A search over the biaxial strain in the (100) plane for a target mean nearest-neighbour distance of ZnAlInTe2S2 (C2)

The question is this. At which biaxial strain in the (100) plane does the mean nearest-neighbour distance of ZnAlInTe2S2 (C2) reach 2.448 Å, within 0.001 Å? Calculations with PET-OMat-S in UPET will answer it. Runs are possible at -1.6, -0.8, 0, +0.8 and +1.6 %, and at no other setting.

The search starts at 0 %, which gives 2.441 Å.

So far the result is too low. It is known that stretching a crystal usually moves its atoms apart. The search therefore moves to +1.6 %. The value there is 2.448 Å.

The result is close enough to 2.448 Å. The search is complete after two runs.